So we have 9 crystals of four elements to pick from. Target formation energy: −0.3227 eV/atom, tolerance 0.0300 eV/atom. Calculations are PBEsol in VASP, one crystal at a time.

The table below shows the mean nearest-neighbour distance for each candidate. We have these from earlier calculations.

| candidate | structure | mean nearest-neighbour distance (Å) |
|---|---|---|
| GaInBiAs | P-4m2 | 2.6285 |
| Ga3InSbAs3 | Amm2 | 2.4921 |
| HfTaVSi6 | P2 | 2.5349 |
| Al2GaInN4 | I-42m | 1.9439 |
| Al3BiSbAs | P3m1 | 2.5838 |
| Ca2InPO2 | I4/mmm | 2.3243 |
| MnFe2Ni5Pd4 | Pmm2 | 2.5285 |
| Co2Pt2SnSb | R3m | 2.5848 |
| Zn2GaIn3Te8 | C2 | 2.6799 |

For crystals of four elements, a larger mean nearest-neighbour distance mostly goes with a higher formation energy. That is what earlier results show. So it guides our choice.

Start with Ca2InPO2. It comes out at −1.7577 eV/atom. Below target. Next is Zn2GaIn3Te8, whose mean nearest-neighbour distance is larger, at 2.6799 Å. We get −0.3174 eV/atom. That is within the tolerance of the target. So we have found it, after two runs.